Calculations with SevenNet-l3i5, done in SevenNet 0.13.0, are used to find the biaxial strain in the (001) plane at which the strain normal to the plane of Ta2NbSi6 (C222) comes to -0.59 %, within a tolerance of 0.10 %. For reference, the available settings are -2, -1, +1 and +2 %, and no others.

The search starts at -1 %, with a result of 0.67 %. The current value is too high. From physics, a crystal that is stretched in a plane usually gets thinner across it, so the search steps to +1 %. This gives -0.65 %. With this, the target of -0.59 % is reached within the tolerance, and no further runs are needed. By interpolation, the value would equal -0.59 % at about +0.91 %.